**Which biaxial strain in the (001) plane gives AlAg (Pm) the density I want**

To find the biaxial strain in the (001) plane at which the density of AlAg (Pm) comes to 6.99 g/cm³, give or take 0.02 g/cm³, I did a series of PET-OMAD-S runs in UPET 0.3.1. I have -1.5, 0, +1.5 and +3 % to choose from when setting up runs, and nothing in between.

At 0 % the result is 6.93 g/cm³. The result so far is too low. Since stretching a crystal usually lowers its density, I moved to -1.5 %, which gives 7.03 g/cm³. No available setting hits the target. The results for -1.5 % and 0 % bracket 6.99 g/cm³, yet both miss the tolerance. I note -1.5 % as the closest, at 7.03 g/cm³, and a linear interpolation puts the target at roughly -0.9 %.